## The pressure at which AlB3N4 (Pmm2) reaches the minimum direct gap I was after

Using PBE+D3 in CP2K, I looked for the pressure at which the minimum direct gap of AlB3N4 (Pmm2) equals 2.78 eV to within 0.02 eV. The atomic positions and cells had been relaxed with PBE+D3(BJ) before I ran these calculations. The settings available to me were limited to 0, 1.5, 3 and 4.5 GPa.

The first calculation, at 0 GPa, comes out at 2.83 eV. At the edge of the available range, the first setting gives a value above the target. The search is thus restricted to one side. Setting 3 GPa is tried next and yields 2.70 eV. Fitting a straight line to the last two runs points to about 1.2 GPa. The nearest setting, 1.5 GPa, gives 2.75 eV. Neither 0 GPa nor 1.5 GPa comes close enough, even though these neighbouring settings bracket the target of 2.78 eV. Of the two, 1.5 GPa gets nearer, with 2.75 eV. Drawing a straight line between their results, I estimate the target would be reached at about 0.9 GPa.